Search over biaxial strain in the (001) plane for a target mean nearest-neighbour distance of In4CuAg3 (Pmm2)

The question addressed was at what biaxial strain in the (001) plane the mean nearest-neighbour distance of In4CuAg3 (Pmm2) would be 2.8433 Å, with a tolerance of 0.0006 Å. It was answered by a series of PBE calculations in VASP. Runs were possible only at the following settings: -0.75, 0, +0.75 and +1.5 %.

At 0 %, the initial calculation yielded 2.8451 Å.

The current value was too high, and because stretching a crystal usually moves its atoms apart, the search turned to the side this implied. At −0.75 % the result was 2.8437 Å. This value satisfied the tolerance set for the target, and the search finished after two runs in total.